To find the biaxial strain in the (001) plane at which the volume per atom of SiO2 (C2) comes to 16.31 Å³ (within 0.04 Å³), I did a series of PET-MAD-S 1.6 calculations with UPET 0.3.1. For the setting itself, the options are limited to -3, -2, -1 and 0 %.

At 0 %, the first result was 17.04 Å³. With the current value too high, and given that stretching a crystal usually gives it more volume, the sensible next step was -2 %. It produced 16.62 Å³.

Going by a straight line through the last two points, about -3.5 % should hit the target. The nearest setting, -3 %, gave 16.31 Å³. This lands close enough to the target of 16.31 Å³, and the search ended after three runs.